# Selecting a crystal by surface energy from a set of films with (11-20) faces

Using PBEsol calculations in the unnamed code, one crystal at a time, we look among 10 films with (11-20) faces for a surface energy of 0.336 J/m², within 0.040 J/m².

Earlier calculations give the mean nearest-neighbour distance of each candidate, as listed in the table below.

| candidate | crystal structure | film | mean nearest-neighbour distance (Å) |
|---|---|---|---|
| Zn4CdTeSe4(11-20) | R3m | 6.1 Å | 2.4437 |
| Sc3S2(11-20) | R-3m | 3.6 Å | 2.4841 |
| Si3Ge4C(11-20) | R3m | 5.6 Å | 2.2156 |
| GeSb2Te2Se2(11-20) | R-3m | 8.5 Å | 2.6485 |
| NiTe(11-20) | NiAs type | 6.0 Å | 2.5038 |
| ZnTe(11-20) | P6_422 | 5.0 Å | 2.5780 |
| GaAs(11-20) | wurtzite | 6.0 Å | 2.4323 |
| GaAlAs2(11-20) | R3m | 18.0 Å | 2.4420 |
| SiGe2Pb(11-20) | P3m1 | 4.2 Å | 2.4396 |
| LiOsO3(11-20) | R-3c | 10.2 Å | 1.8671 |

Earlier results for films with (11-20) faces show that mean nearest-neighbour distance and surface energy mostly move in opposite directions, so that a larger mean nearest-neighbour distance tends to go with a smaller value of surface energy. We use this to guide the choice among the candidates.

For GaAlAs2(11-20), our first candidate, the result is 0.770 J/m². We are above the target and therefore move to a larger mean nearest-neighbour distance. For GeSb2Te2Se2(11-20), at 2.6485 Å, we find 0.350 J/m². The result meets the condition, so this is the crystal sought, found after two runs.